At which strain along [110] under uniaxial stress does the transverse strain of MgS (rock salt) come to 0.3 %, within 0.1 %? This is determined here with PBE calculations carried out in VASP 6.6.1. It should be kept in mind that the runs are restricted to the settings -3, -1.5, +1.5 and +3 %.

Starting at +3 %, the calculation returns −0.6 %. A crystal that is stretched in one direction usually shrinks across it, as is known from physics. With the current value too low, this fixes the side on which the next setting lies, and −1.5 % was therefore run. Its result was 0.3 %. This is close enough to the target to end the search, which took two runs in total.